## The minimum direct gap of crystals that contain silicon and how to select by it

The task is to pick from 14 crystals that contain silicon the one whose minimum direct gap comes within 0.20 eV of 1.04 eV. Calculations with LDA in SIESTA 5.4.2 are run for one candidate at a time.

The mean nearest-neighbour distance of every candidate is already known from earlier calculations, and the values are collected in the following table.

```
candidate,mean nearest-neighbour distance (Å)
HfSiO4 (P321),1.74
SiO2 (C2),1.62
Hf5SiN8 (F-43m),1.98
VCoSi (half-Heusler),2.31
GeSiC2 (P-4m2),1.91
SiSn6O8 (F-43m),1.95
NiSi3P4 (I-42m),2.18
CrSi2 (P6_422),2.44
Si3N4 (P31c),1.72
SiGe2 (I-4m2),2.41
SiSnC2 (P-6m2),1.95
Zr5SiN8 (F-43m),2.00
SrSiO3 (cubic perovskite),1.96
TiSiC2 (R3m),1.92
```

For crystals that contain silicon, earlier results indicate that mean nearest-neighbour distance and minimum direct gap mostly run against each other. A larger mean nearest-neighbour distance tends to mean a smaller value of minimum direct gap, and we let this steer the search.

We start with Si3N4, for which the calculation gives 4.56 eV. We are above the target and therefore move to a larger mean nearest-neighbour distance. For NiSi3P4, at 2.18 Å, we find 0.47 eV. Since the result is too low, we choose Zr5SiN8, whose mean nearest-neighbour distance of 2.00 Å is smaller. The calculation gives 0.81 eV. A linear estimate from the last two points places the target at a mean nearest-neighbour distance of roughly 1.88 Å. We therefore take GeSiC2 (1.91 Å), the nearest of those left, and obtain 1.86 eV. The straight line through the two latest results meets the target at a mean nearest-neighbour distance of about 1.98 Å. Among the remaining crystals Hf5SiN8, with 1.98 Å, is closest, and its result is 1.01 eV. We have therefore found the crystal we were looking for, after five runs in total.